At which strain along [100] under uniaxial stress does the mean nearest-neighbour distance of W2TeO9 (Cmmm) come to 1.9098 Å, within 0.0010 Å? We answer this with PBE runs in the unnamed plane-wave code. The setup allows runs at -3.6, -2.4, -1.2 and 0 % and at no other settings.

Starting point 0 %. Result: 1.9129 Å. The current value is too high. Because stretching a crystal usually moves its atoms apart, the search continues with −1.2 % and gets 1.9076 Å. Between the neighbouring settings −1.2 % and 0 %, the result passes 1.9098 Å, but neither run lands within the tolerance. The closest setting is −1.2 % with 1.9076 Å. A linear estimate places the target at roughly −0.7 %.